# Finding the biaxial strain in the (11-20) plane that gives NiAs (NiAs type) a set mean nearest-neighbour distance

At which biaxial strain in the (11-20) plane does NiAs (NiAs type) reach a mean nearest-neighbour distance of 2.391 Å, within 0.001 Å? LDA calculations in CP2K answer this. Only the settings -1, 0, +1 and +2 % are available for runs.

Start at +1 %, which gives 2.402 Å. Because stretching a crystal usually moves its atoms apart, a value that is too high calls for 0 %. Result: 2.399 Å. Not far enough yet. Further on, at -1 %, the result is 2.391 Å. This is within the tolerance of the target, so the search ends.